## Volume per atom of Al3Cu2Ir (Fmm2) as a function of pressure

At which pressure does Al3Cu2Ir (Fmm2) reach a volume per atom of 13.431 Å³, within 0.030 Å³? This is determined by calculations with PET-MAD-S 1.6 in UPET. The data set contains runs at 0, 1.5, 3 and 6 GPa and at no other settings.

Run 1: 0 GPa, result 13.698 Å³. 1.5 GPa is chosen next. The value so far is too high, and pressure lowers the volume per atom. The run with 1.5 GPa gives 13.560 Å³.

From the last two points, a straight line predicts the target at about 2.9 GPa. Running at 3 GPa, the nearest available value, gives 13.430 Å³. This is within the tolerance, and the search ends.